**Search of crystals that contain scandium for a set value of effective electron mass**

An effective electron mass of 1.24 mₑ, to within 0.05 mₑ, is sought among 11 crystals that contain scandium. Each candidate in turn is calculated with AM05 in VASP.

Previous calculations give the band gap for each of the candidates. These values are set out in the table that follows.

```
candidate   structure  band gap (eV)
LuScAl2O6       I-42m          3.078
ScNbO4           Cmmm          1.959
ScAlIn2N4          Cm          1.359
LuScV2O8        I-4m2          2.665
ScAl2GaN4      P4/mmm          0.672
Sc2Sn2Se5          Cm          0.473
Sc2AlIn2N5       R-3m          1.324
ScPb2SbO6       Fm-3m          2.728
ScPS4             I-4          1.505
Y2ScInN4         P2/m          0.710
Sc2AlN3          P3m1          2.614
```

The choice is guided by earlier results for crystals that contain scandium: within that group, those with a larger band gap mostly show a larger effective electron mass. Beginning with Sc2Sn2Se5, the result is 0.76 mₑ. That falls short, so the next candidate is Sc2AlIn2N5, with a larger band gap of 1.324 eV. The calculation gives 0.43 mₑ. With Sc2AlIn2N5 the result moves the wrong way, so the band gap is only a rough guide. The search continues from here. Since the result falls short of the target, ScPb2SbO6 is chosen next for its larger band gap of 2.728 eV. Its value is 0.29 mₑ. The result for ScPb2SbO6 moved away from the target, against the rule of thumb, so band gap is not all that counts. The search continues. Since the result falls short of the target, LuScAl2O6 is chosen next for its larger band gap of 3.078 eV. Its value is 1.23 mₑ. With 1.23 mₑ, LuScAl2O6 meets the target of 1.24 mₑ, after four runs.